To find which of 9 crystals that contain iron has a net spin moment per atom of 0.59 μB within 0.05 μB, candidates are calculated singly with PBE in VASP. Before these calculations, all structures had been relaxed with PBEsol.

The following values of density of states near the Fermi level come from earlier calculations on the candidates.

| candidate | structure | DOS within 0.2 eV of the Fermi level (states/eV per atom) |
|---|---|---|
| Fe5CoNiPt | P4/mmm | 0.966 |
| AlFeCoNi | P4mm | 0.856 |
| Fe3Ag3Sb2 | P4mm | 0.494 |
| Fe4Co3Ni | P4/mmm | 0.992 |
| Ca2NbFeO6 | P4/mmm | 0.293 |
| Fe2Co3Pt3 | P-4m2 | 0.821 |
| FeNi3 | Cu3Au type | 0.755 |
| FeCo2Ni | Pmmm | 1.104 |
| Fe2CoNi5 | Pmmm | 0.644 |

Among crystals that contain iron, a higher density of states near the Fermi level has mostly gone with a larger net spin moment per atom in earlier results. The search uses this to pick the next candidate. First, Fe4Co3Ni is calculated: 2.10 μB. Since the value is above the target, Ca2NbFeO6 is chosen for its lower density of states near the Fermi level of 0.293 states/eV per atom. Its result is 0.25 μB. A straight line through the last two results puts the target at a density of states near the Fermi level of about 0.421 states/eV per atom. Fe3Ag3Sb2 comes nearest among those left, at 0.494 states/eV per atom, and gives 0.86 μB. Closest result: Fe3Ag3Sb2, with 0.86 μB. According to the results and the search rule, the wanted density of states near the Fermi level lies between 0.293 states/eV per atom and 0.494 states/eV per atom. None of the untried candidates has a value there.